### Locating a target Young's modulus within a set of crystals of space group I-42m

We sought which of 14 crystals of space group I-42m has a Young's modulus of 179.4 GPa, within 10.0 GPa, calculating the Young's modulus one candidate at a time with PET-OMat-S in UPET. From earlier calculations, the volume per atom is available for all candidates. These values are listed below.

<table>
<tr><th>candidate</th><th>volume per atom (Å³)</th></tr>
<tr><td>Si2GeSn5</td><td>30.55</td></tr>
<tr><td>NbCu3Se4</td><td>22.27</td></tr>
<tr><td>Na2FeSnS4</td><td>25.34</td></tr>
<tr><td>TaW14Mo</td><td>16.52</td></tr>
<tr><td>MgCd2HgS4</td><td>25.53</td></tr>
<tr><td>ZnGa2SnN4</td><td>12.81</td></tr>
<tr><td>BeAl2SiN4</td><td>9.59</td></tr>
<tr><td>MgAg2SiSe4</td><td>25.82</td></tr>
<tr><td>NaAlHg2S4</td><td>25.05</td></tr>
<tr><td>Li3NbO4</td><td>11.83</td></tr>
<tr><td>AlGaIn10N12</td><td>15.19</td></tr>
<tr><td>La4MnFeCo2Si4</td><td>20.28</td></tr>
<tr><td>Cu2HgGeTe4</td><td>29.56</td></tr>
<tr><td>Zn2AlAgS4</td><td>20.91</td></tr>
</table>

For crystals of space group I-42m, earlier results indicate that the Young's modulus is mostly lower where the volume per atom is larger. We use this to guide the choice. The first candidate is NaAlHg2S4, with a calculated Young's modulus of 36.1 GPa. Since the result falls short of the target, we moved to a smaller volume per atom and calculated AlGaIn10N12 (15.19 Å³), obtaining 157.5 GPa. A linear estimate from the last two results places the target near a volume per atom of 13.41 Å³. The closest remaining candidate is ZnGa2SnN4, with 12.81 Å³. It gives 211.5 GPa. The search therefore concludes without finding a suitable crystal. According to the guiding rule and the values obtained so far, the volume per atom of the wanted crystal should lie between 12.81 Å³ and 15.19 Å³, but every untried candidate lies outside this window. The nearest value, 157.5 GPa, was found for AlGaIn10N12.